## Search over the biaxial strain in the (001) plane for a target mean nearest-neighbour distance in Al5Cu3Pt2 (P4/mmm)

Objective: the biaxial strain in the (001) plane at which Al5Cu3Pt2 (P4/mmm) has a mean nearest-neighbour distance of 2.6103 Å, to within 0.0010 Å. Method: PBE as implemented in VASP. Calculations are available only at the following settings: -1.5, -0.75, 0, +0.75 and +1.5 %.

Starting at +0.75 %, the calculation returns 2.6282 Å.

The result so far is too high. Given that stretching a crystal usually moves its atoms apart, 0 % is chosen next and yields 2.6228 Å.

From a straight line through the last two runs, the target lies at about -1.74 %. The run at -1.5 %, the closest available setting, gives 2.6105 Å.

With this result inside the tolerance, the search concludes after three runs.

All runs described above are listed below in the order performed.

| strain (%) | mean nearest-neighbour distance (Å) |
|---|---|
| 0.75 | 2.6282 |
| 0 | 2.6228 |
| -1.5 | 2.6105 |